The aim of this search is a density of 5.14 g/cm³ within 0.10 g/cm³ among 11 crystals that contain mercury. The density of each candidate was calculated individually with PET-MAD-S 1.6 in UPET.

Each candidate's mean atomic mass is known in advance, as shown in the table below.

| candidate | mean atomic mass (u) |
|---|---|
| BeHgS2 (P-4m2) | 68 |
| HgTe (P3_221) | 164 |
| Be4HgSe4S (Imm2) | 58 |
| Ag2HgBi (F-43m) | 156 |
| CdHg4Te4S (Cm) | 146 |
| MgZnHgTe3 (Imm2) | 112 |
| Cu2HgSbS4 (I-42m) | 72 |
| HgPbSe2 (P3m1) | 141 |
| ZnHg2Te2Se (Imm2) | 133 |
| Cd2Hg3Te4Se (C2) | 142 |
| Mg5Hg3SeS7 (P3m1) | 64 |

For crystals that contain mercury, earlier calculations show that the density mostly rises with the mean atomic mass: a higher mean atomic mass usually comes with a higher density. This guided my choice.

For the first candidate, CdHg4Te4S, the calculation gives 7.25 g/cm³.

Since the result exceeds the target, the next candidate has a lower mean atomic mass. I took MgZnHgTe3 (112 u) and obtained 5.74 g/cm³.

The value is above the target. Moving to a lower mean atomic mass, I calculated BeHgS2, whose mean atomic mass is 68 u, and found 5.83 g/cm³.

This does not follow the rule of thumb: BeHgS2 lies further from the target. The mean atomic mass alone therefore does not decide the result, and I continued. To bring the result down, I turned to Be4HgSe4S, which has a lower mean atomic mass of 58 u. Its result is 5.18 g/cm³.

With this result, the crystal meets the target value 5.14 g/cm³, and no further candidates were needed.